Finding the biaxial strain in the (100) plane at which TiSi2GeO8 (Immm) reaches a set density

For TiSi2GeO8 (Immm), the biaxial strain in the (100) plane is sought that brings the density to 4.814 g/cm³, within 0.010 g/cm³, using PBEsol calculations in Quantum ESPRESSO 7.5. No setting other than -2, -1, 0, +1 and +2 % can be run.

Starting at 0 %, the value is 4.746 g/cm³. It is known that stretching a crystal usually lowers its density. The value so far is too low, so the search continues with -1 %, which yields 4.810 g/cm³. The result lies close enough to 4.814 g/cm³, within the tolerance, and the search is complete.